## Which biaxial strain in the (001) plane brings IrWO5 (Amm2) to the wanted volume per atom?

At which biaxial strain in the (001) plane does the volume per atom of IrWO5 (Amm2) come to 13.697 Å³, within 0.030 Å³? We run MACE-MPA-0 calculations in MACE 0.3.16 to find out. We restrict the search to -1.6, -0.8, 0, +0.8 and +1.6 %, since the setup allows runs at these settings only.

We begin with a run at -0.8 %, which gives 13.516 Å³. The last run leaves the value too low. It is known that stretching a crystal usually gives it more volume. Accordingly, the next run takes 0 %, giving 13.679 Å³. This lies within the tolerance, and the search closes after two runs.